### Screening crystals of space group P1 for a target density

The question is which of 12 crystals of space group P1 has a density of 2.3 g/cm³, within 0.3 g/cm³. I calculate the density with PBE in VASP, one candidate at a time.

For each candidate, the mean atomic mass is already known. The table gives it.

\begin{tabular}{lr}
\hline
candidate & mean atomic mass (u) \\
\hline
Mg4Se & 35 \\
Ag7Sn5 & 112 \\
PbB4 & 50 \\
SmH3 & 38 \\
Bi & 209 \\
PbBiCl5 & 85 \\
Au7Pt9 & 196 \\
MgCd5Te6 & 113 \\
In4O5 & 60 \\
Mg4Cd & 42 \\
CaAl2Si6O16 & 21 \\
Al5Co3Ni2 & 43 \\
\hline
\end{tabular}

The choice follows a trend from earlier results for crystals of space group P1: a higher mean atomic mass mostly comes with a higher density.

Al5Co3Ni2 goes first, at 6.0 g/cm³.

That is too high, so I take a crystal with a lower mean atomic mass next: Mg4Se, whose mean atomic mass is 35 u. It gives 2.2 g/cm³.

That is within the tolerance, so this is the crystal the search was for.